At what pressure does the lattice parameter a of K4CdAs2 (R-3m) come to 5.7940 Å, within 0.0200 Å? Calculations with LAK in VASP will settle this. The calculations are limited to a fixed set of settings, namely 0, 2, 4 and 6 GPa, and no values in between are available.

A first run at 4 GPa yields 5.4522 Å.
The value so far is too low. Since pressure usually shortens the lattice parameters, the next setting should lie on the side this indicates, and so we take 2 GPa, which gives 5.5913 Å.
A linear estimate from the last two runs puts the target at roughly −0.9 GPa. The nearest setting is 0 GPa, which gives 5.7921 Å.
The result is close enough to the target of 5.7940 Å, and no further runs are needed.

For reference, all of these runs are collected here in the order they were carried out.

```
pressure (GPa)   a (Å)
4               5.4522
2               5.5913
0               5.7921
```